We want the volume per atom of Ta2Nb2TeC2S (Pmm2) to come to 14.99 Å³, within 0.01 Å³, and ask which strain along [010] under uniaxial stress achieves this. The answer comes from PBE calculations in GPAW 26.7.0. We can carry out runs at 0, +1, +2 and +3 % and at no other settings.

Starting at 0 %, we find 14.94 Å³. So far the value is too low. Physics gives a clear hint here: stretching a crystal usually gives it more volume. Following that hint, we move to +1 % and obtain 14.99 Å³. This is within the tolerance, and the search ends here after two runs.